Goal: among 13 crystals of space group R-3m that contain hydrogen, one with a density of 1.476 g/cm³, within 0.200 g/cm³. The density is calculated per candidate with PBE in GPAW 26.7.0. Below, the candidates are listed with their known mean atomic mass.

| candidate | mean atomic mass (u) |
|---|---|
| HfTiH4 | 38.40 |
| K2HCl | 28.66 |
| AlGa3H12 | 15.52 |
| LaCeH6 | 35.63 |
| Cs2HF | 71.46 |
| NaPH6 | 7.50 |
| NaAsH6 | 12.99 |
| BaHfH6 | 40.23 |
| NaInH4 | 23.64 |
| CsRbH2 | 55.10 |
| RbKH2 | 31.65 |
| LaLuH6 | 39.99 |
| Al3GaH12 | 10.17 |

Earlier results for crystals of space group R-3m that contain hydrogen show that those with a higher mean atomic mass mostly have a higher density. This guides the choice of the next candidate.

1. First we calculate K2HCl: the density is 1.719 g/cm³.
2. The result exceeds the target. We pick a crystal with a lower mean atomic mass, AlGa3H12 at 15.52 u, and obtain 2.044 g/cm³.
3. AlGa3H12 went the wrong way relative to the target. The mean atomic mass does not tell the whole story, so the search continues. Since the value is above the target, the next choice is Al3GaH12, whose mean atomic mass is lower at 10.17 u. The result is 1.417 g/cm³.

This crystal is the one that was looked for, and the search ends.